For AlB2 (P6/mmm), we ask which biaxial strain in the (0001) plane gives a maximum zone-centre phonon frequency without LO shift of 1138 cm⁻¹, with a tolerance of 10 cm⁻¹, and answer it with PBEsol runs in VASP. Runs can be performed at -4.5, -3, -1.5 and 0 %, but not at any intermediate setting.

Starting at 0 %, we obtain 988 cm⁻¹. A value that is too low at an end setting leaves only one direction open. Moving that way, we try -3 % next and find 1111 cm⁻¹.

Going further in the same direction, to -4.5 %, yields 1171 cm⁻¹. The search ends without a match. Results for -4.5 % and -3 %, two adjacent settings, enclose 1138 cm⁻¹ but both miss the tolerance. We report -3 %, at 1111 cm⁻¹, as the closest, and estimate from a straight line that the target would be reached at about -3.7 %.